Search for Li2AuSn (F-43m): at what pressure is the density equal to 8.49 g/cm³, within 0.03 g/cm³? Each run is a PBEsol calculation in GPAW. Runs are available only at 0, 1.5, 3, 4.5 and 6 GPa.

The first run is at 4.5 GPa. It gives 8.65 g/cm³.

The value so far is too high. Since pressure raises the density, the next setting is 1.5 GPa. It gives 8.33 g/cm³.

A straight line through the last two runs reaches the target at about 3.0 GPa. The nearest setting available is 3 GPa. It gives 8.49 g/cm³.

That is close enough to 8.49 g/cm³. Search done after three runs.